The question is at which thickness of a hydrogen-capped film with (110) faces the minimum direct gap of SnC (zinc blende) reaches 3.32 eV, within 0.07 eV. Calculations with PBEsol in GPAW answer it. Calculations can be performed at 3.6, 5.3, 7.1 and 8.9 Å and at no other setting.

Run 1: 5.3 Å. Result: 2.48 eV.

This value is too low. One run does not show which way to go. A second run is therefore made at 3.6 Å. It gives 3.31 eV.

The target of 3.32 eV is met within the tolerance. The search stops here.